The question addressed was which of 12 crystals of space group Amm2 attains a band gap of 2.40 eV, within 0.10 eV. The band gap was calculated successively for single candidates, using PBEsol with CP2K. From earlier calculations, the following values of mean nearest-neighbour distance are available for the candidates.

\begin{tabular}{lr}
\hline
candidate & mean nearest-neighbour distance (Å) \\
\hline
ZrTa3Si8 & 2.53 \\
TaVP2O10 & 1.65 \\
BaCaTi2O6 & 2.03 \\
BaCaHf2O6 & 2.15 \\
Ba2HfTiO6 & 2.13 \\
NiIrGe & 2.37 \\
ZrPtSi4 & 2.62 \\
NiPtGe & 2.39 \\
BaCaZr2O6 & 2.16 \\
ZrGeO3 & 1.97 \\
TaPtSi4 & 2.56 \\
HfGeO3 & 1.97 \\
\hline
\end{tabular}

For crystals of space group Amm2, it was found earlier that the band gap is mostly smaller where the mean nearest-neighbour distance is larger. This trend is used in selecting candidates. The search was started with NiPtGe. Its band gap was found to be 0.00 eV. Since the last result was too low, a candidate with a smaller mean nearest-neighbour distance was taken. For HfGeO3 (1.97 Å), 2.42 eV was obtained. This crystal is therefore the one that was sought, and the search is ended.